For ZnCd3Te3S (Amm2), the mean nearest-neighbour distance should reach 2.5844 Å, within 0.0060 Å. The task is to find the share of Te replaced by Se at which this happens. Each run is a PBEsol calculation in VASP. The set of possible settings is 0, 33.3, 66.7 and 100 %, and no others can be run.

I started at 66.7 %. This gives 2.5541 Å. This value is too low. One run does not show which way to go. So a second run is made at 0 %. It gives 2.6253 Å. A straight line through the last two runs reaches the target at about 38 %. The nearest available setting is 33.3 %. It gives 2.5822 Å. This is within the tolerance. The search is complete.